## Screening crystals of space group P6mm for a target formation energy

I looked for a formation energy of -0.204 eV/atom, within 0.010 eV/atom, among 11 crystals of space group P6mm. Each candidate was calculated in turn, using PBE in VASP 6.6.1.

The table lists the mean atomic mass of each candidate. These values were known beforehand.

```
candidate      mean atomic mass (u)
Ho2Mn12GaGe11                  71.5
ScMn3Fe3Sn6                    83.8
Tm2Mn12GaGe11                  71.8
KW3O9                          56.5
NdMn6Si5Ge                     52.8
ErMn3Fe3Sn6                    93.2
PrGaCo6Si5                     54.2
LuMn6GaGe5                     72.1
Y2Mn12GaGe11                   65.6
YGaFe6Ge5                      65.9
TmMn6GaGe5                     71.6
```

Among crystals of space group P6mm, a higher mean atomic mass mostly goes with a higher formation energy. That guides the choice here. First up was TmMn6GaGe5. The result was -0.283 eV/atom. That falls short. A crystal with a higher mean atomic mass should help, so I ran LuMn6GaGe5, whose mean atomic mass is 72.1 u. It gave -0.282 eV/atom. The result was below the target. So I went to a higher mean atomic mass and chose ScMn3Fe3Sn6 (83.8 u). That gave -0.109 eV/atom. I stopped the search after three runs. We were aiming at -0.204 eV/atom, and the crystal did not turn up. From the results and the search rule, its mean atomic mass should be between 72.1 u and 83.8 u. There is no untried candidate in that range. The nearest result was for LuMn6GaGe5, at -0.282 eV/atom.